Goal: find, among 10 crystals of space group Pm-3, one with a density of states near the Fermi level of 1.58 states/eV per atom (±0.02 states/eV per atom). Each candidate is calculated in turn with PBE in VASP. Relaxation was done separately, with PBEsol. Each candidate's mean atomic mass is known in advance:

| candidate | mean atomic mass (u) |
|---|---|
| AlPtMo6 | 100 |
| Zr6ZnPd | 90 |
| V6AlGe | 51 |
| V6SiGe | 51 |
| Zr6ZnCo | 84 |
| Zr6ZnPt | 101 |
| Zr6ZnCu | 85 |
| Ti6AuIr | 85 |
| V6GaGe | 56 |
| Zr6ZnNi | 84 |

Among crystals of space group Pm-3, those with a higher mean atomic mass have mostly had a lower density of states near the Fermi level in earlier results. That guides which candidate to try. First up: Zr6ZnPt, giving 1.26 states/eV per atom. Fell short. Next, Zr6ZnCo, whose mean atomic mass is lower at 84 u, gives 1.41 states/eV per atom. Too low. A lower mean atomic mass should help, so the next candidate is V6GaGe, with a mean atomic mass of 56 u. It gives 1.55 states/eV per atom. As the value fell short of the target, V6AlGe, whose mean atomic mass is lower at 51 u, was calculated next and gave 1.59 states/eV per atom. So this one matches 1.58 states/eV per atom, and the search ends here.